### Selecting one of the crystals that contain vanadium by its maximum atomic spin moment

Calculations with PBE+D3(BJ) in VASP 6.6.1 are run on 11 crystals that contain vanadium, one after the other, until one has a maximum atomic spin moment of 0.42 μB within 0.04 μB.

The following table gives the volume per atom of every candidate. The values come from earlier calculations.

```
candidate           volume per atom (Å³)
VSeS (P-3m1)                      17.927
VAlSe2O2 (P-6m2)                  14.571
VPt2Se6 (C2/m)                    20.038
VPtSe4 (C2/m)                     19.988
NbVO4 (P-6m2)                     11.354
V3WTeSe7 (P3m1)                   19.973
VSbN2Cl2 (R3m)                    16.230
VGaAs2I2 (Cm)                     25.551
VSnTe4 (P3m1)                     27.635
VSbSe4 (P2/m)                     22.485
Hf3V2Te2Se8 (P3m1)                22.827
```

Among crystals that contain vanadium, earlier results link a larger volume per atom to a larger maximum atomic spin moment in most cases. We use this to choose.

The search begins with VGaAs2I2. The calculated maximum atomic spin moment is 0.74 μB.

To bring the value down, a crystal with a smaller volume per atom is chosen. This is VSbSe4 (22.485 Å³), which gives 0.79 μB.

For VSbSe4, the value moved the wrong way. The volume per atom is therefore not the only factor. The search goes on. To bring the value down, a crystal with a smaller volume per atom is chosen. This is VSeS (17.927 Å³), which gives 0.79 μB.

This is too high. A crystal with a smaller volume per atom is next: VAlSe2O2, with 14.571 Å³. It gives 0.39 μB.

This crystal matches the target. No further candidates are needed.